### Minimum direct gap among crystals that contain indium

We look among 16 crystals that contain indium for one with a minimum direct gap of 2.04 eV, within 0.06 eV. Each candidate is calculated separately with PBEsol+D3 in SIESTA 5.4.2.

The mean atomic mass is already known for every candidate and is listed below.

```
candidate,structure,mean atomic mass (u)
Zn2In2O5,P6_3/mmc,48.93
InAlN2,P-4m2,42.45
ZnIn2O4,spinel,51.29
In4Se3S,P3m1,91.03
In2Ge2O7,C2/m,44.26
AlGaIn2O6,P-6m2,42.23
Ga3InAs4,P-43m,77.96
AlIn2N3,Cmc2_1,49.77
AlIn2N3,P3m1,49.77
Al3In2As3P2,R3m,59.73
AlInAsP,R3m,61.92
In2HgTe4,I-4,134.38
GaIn3Se4,P3m1,91.26
MgGaInSe4,R3m,74.96
Ga2InN3,P6_3mc,49.38
InAlSb2,R3m,96.33
```

Among crystals that contain indium, a higher mean atomic mass has so far mostly gone with a smaller minimum direct gap. This guides the choice of the next candidate.

1. For In2Ge2O7, the first crystal we calculate, the minimum direct gap is 1.75 eV.
2. With the value too low, the next choice is AlGaIn2O6, which has a lower mean atomic mass of 42.23 u and gives 2.02 eV.

This crystal matches the target of 2.04 eV, and the search ends after two runs.